Which share of V replaced by Hf gives VCo (CsCl type) a lattice parameter a of 3.0146 Å within 0.0100 Å? Calculations with PET-OMat-S in UPET answer this. Calculations are available only at 0, 25, 50, 75 and 100 %.

The search begins at 75 %, with a result of 3.1035 Å. The value is above the target. To see the direction of change, the next run is at 50 %, which gives 3.0418 Å. The change was in the right direction but too small, so the next run is at 25 %. It gives 2.9731 Å. No setting meets the target. Adjacent settings 25 % and 50 % give results on either side of 3.0146 Å, neither within the tolerance. With 3.0418 Å, 50 % is the closer of the two. A linear estimate between them places the target at about 40 %.